**The strain along [100] under uniaxial stress that gives SiGeSn2 (Pmm2) a chosen mean nearest-neighbour distance**

At which strain along [100] under uniaxial stress does the mean nearest-neighbour distance of SiGeSn2 (Pmm2) come to 2.575 Å, within 0.001 Å? Calculations with PBE in Quantum ESPRESSO 7.5 answer this. Runs are possible at -2.25, -1.5, -0.75 and 0 % only.

Starting at 0 %, the calculation gives 2.589 Å. The value so far is too high. Since stretching a crystal usually moves its atoms apart, the search moves to -1.5 %, which gives 2.580 Å. The last two runs, joined by a straight line, point to about -2.33 %. The search takes -2.25 %, the nearest available, and obtains 2.575 Å. This meets the target of 2.575 Å within the tolerance, so no further run follows.